To find which of 15 crystals that contain tin has a Fermi velocity of 10.69 ×10⁵ m/s within 0.40 ×10⁵ m/s, candidates are calculated one at a time with WC in SIESTA.

The candidates and their mean nearest-neighbour distance, as found in earlier calculations, are as follows.

```json
[
  {"candidate": "Ni2PdSn", "structure": "F-43m", "mean nearest-neighbour distance (Å)": 2.6206},
  {"candidate": "MgNi2Sn", "structure": "Heusler", "mean nearest-neighbour distance (Å)": 2.6514},
  {"candidate": "Fe3Sn", "structure": "Fm-3m", "mean nearest-neighbour distance (Å)": 2.5854},
  {"candidate": "CoNi2Sn", "structure": "F-43m", "mean nearest-neighbour distance (Å)": 2.5342},
  {"candidate": "Cu3Sn", "structure": "Fm-3m", "mean nearest-neighbour distance (Å)": 2.6320},
  {"candidate": "AuPdSn2", "structure": "P-3m1", "mean nearest-neighbour distance (Å)": 2.7657},
  {"candidate": "GeSn2C", "structure": "R3m", "mean nearest-neighbour distance (Å)": 2.3415},
  {"candidate": "InSn", "structure": "NiAs type", "mean nearest-neighbour distance (Å)": 3.0733},
  {"candidate": "Ni2AgSn", "structure": "F-43m", "mean nearest-neighbour distance (Å)": 2.6587},
  {"candidate": "NiAg2Sn", "structure": "F-43m", "mean nearest-neighbour distance (Å)": 2.7792},
  {"candidate": "Ge3Sn", "structure": "Fm-3m", "mean nearest-neighbour distance (Å)": 3.0057},
  {"candidate": "Cu2AgSn", "structure": "Heusler", "mean nearest-neighbour distance (Å)": 2.7137},
  {"candidate": "CuAuSn2", "structure": "P-3m1", "mean nearest-neighbour distance (Å)": 2.6810},
  {"candidate": "CuAgAuSn", "structure": "F-43m", "mean nearest-neighbour distance (Å)": 2.8131},
  {"candidate": "GeSn", "structure": "P-3m1", "mean nearest-neighbour distance (Å)": 2.6371}
]
```

For crystals that contain tin, earlier results suggest that the Fermi velocity is mostly higher where the mean nearest-neighbour distance is larger. The choice of candidates follows this trend.

The calculation for Fe3Sn, the first candidate, gives 3.37 ×10⁵ m/s.

Too low, so Ge3Sn is tried next, with a larger mean nearest-neighbour distance of 3.0057 Å. Its result is 10.90 ×10⁵ m/s.

Since the value is within the tolerance, this crystal is the answer, and no further crystals need to be checked.